Finding the biaxial strain in the (001) plane that gives Ni2CuAg3Sn2 (P-4m2) a chosen mean nearest-neighbour distance

Using PBEsol in VASP 6.6.1, we look for the biaxial strain in the (001) plane at which Ni2CuAg3Sn2 (P-4m2) reaches a mean nearest-neighbour distance of 2.7079 Å, allowing a deviation of 0.0006 Å. It is worth keeping in mind that the runs are limited to a fixed set of settings, namely -1.6, -0.8, 0, +0.8 and +1.6 %.

The first run, at 0 %, gives 2.7062 Å. This value lies below the target. One run alone does not tell us in which direction to go, so we try +0.8 % next and obtain 2.7045 Å. From a straight line through the two latest points, the target should lie near -0.80 %. The closest setting available, -0.8 %, yields 2.7068 Å. A straight line through the last two runs reaches the target at about -1.57 %. The nearest setting available is -1.6 %, which gives 2.7097 Å. Since -1.6 % and -0.8 % are adjacent settings and the target of 2.7079 Å lies between their results, the search cannot be refined any further. Neither result is within the tolerance. We report -0.8 % as the closer one, with 2.7068 Å. Drawing a straight line between the two results, the target would be reached at about -1.10 %.